At which biaxial strain in the (001) plane does the in-plane stress of NiPtSiGe (Pm) reach -2.7 GPa, within 0.5 GPa? Calculations with PBE in SIESTA 5.4.2 answer this. We can run at -2.4, -1.2, +1.2 and +2.4 %. No other settings are possible.

We start at +1.2 %. The result is 2.3 GPa.

The current value is too high. The next setting follows from physics, because more stretching needs more tensile stress. We choose -2.4 %. It yields -5.7 GPa.

A straight line through the last two runs reaches the target at about -1.1 %. The nearest available setting is -1.2 %. It gives -2.7 GPa.

This is close enough to the target of -2.7 GPa. The search is complete.